## Finding the share of Cd replaced by Mg that gives CdTe (wurtzite) its desired mean nearest-neighbour distance

Calculations with PBEsol, performed in VASP 6.6.1, are used to locate the share of Cd replaced by Mg at which CdTe (wurtzite) has a mean nearest-neighbour distance of 2.7900 Å, within 0.0008 Å. Calculations are available only at the following settings: 0, 25, 50, 75 and 100 %.

At 100 %, the starting point, the calculation returns 2.7880 Å. Since the first run already used an extreme setting and its result came out too low, there was no choice about the direction of the next step. That step was 75 %, with a result of 2.7901 Å. The result falls within the tolerance, which concludes the search. For exactly 2.7900 Å, interpolation between the runs gives a setting of about 76.2 %.